# Progress on finding the strain along [010] under uniaxial stress that gives AlGa3AsP3 (Cm) the wanted mean nearest-neighbour distance

Using PBEsol in VASP, we searched for the strain along [010] under uniaxial stress that brings the mean nearest-neighbour distance of AlGa3AsP3 (Cm) to 2.3656 Å, with a tolerance of 0.0008 Å. Only the settings -3, -1.5, 0, +1.5 and +3 % were available for runs, and no values between them have been computed.

The search opened with a run at −3 %, which gave 2.3532 Å. The value obtained so far was too low, and since stretching a crystal usually moves its atoms apart, the search moved to −1.5 %, which gave 2.3606 Å. A linear estimate from the latest two points places the target at roughly −0.5 %, and the run at the nearest setting, 0 %, returned 2.3653 Å. This lies within the tolerance, so the search ended here after three runs.